Searching crystals of space group Cmc2_1 for a chosen transverse speed of sound

The target is a transverse speed of sound of 4.30 km/s, within 0.10 km/s, and the candidates are 16 crystals of space group Cmc2_1. Calculations with MACE-MPA-0 in MACE 0.3.16 are run for one of them at a time.

For each candidate the volume per atom is known from earlier calculations, and the values are as follows.

| candidate | volume per atom (Å³) |
|---|---|
| Na2GeS3 | 25.7 |
| MgZnCd2O4 | 14.5 |
| Sc2ZrO5 | 14.0 |
| MgHg2O3 | 16.1 |
| LaTaTe4 | 32.3 |
| Sc2SiO5 | 11.7 |
| VMo2N3 | 9.7 |
| Sc2NbO5 | 13.4 |
| Si2N2O | 12.2 |
| Al2GaN3 | 11.0 |
| Li2PbO3 | 13.0 |
| La2ZrTiO7 | 14.1 |
| ZrTi3Si4 | 15.6 |
| Ga4CO4 | 14.1 |
| Ba2CaAs2 | 36.7 |
| Sc2HfO5 | 13.7 |

In earlier results for crystals of space group Cmc2_1, the volume per atom and the transverse speed of sound mostly move in opposite directions: a larger volume per atom tends to come with a lower transverse speed of sound. This informs which candidate we take.

1. The first candidate is Ga4CO4, and its transverse speed of sound comes out as 2.94 km/s.
2. Too low. The next candidate, VMo2N3, has a smaller volume per atom of 9.7 Å³ and gives 4.37 km/s.

This crystal satisfies the requirement, and we can stop after two runs.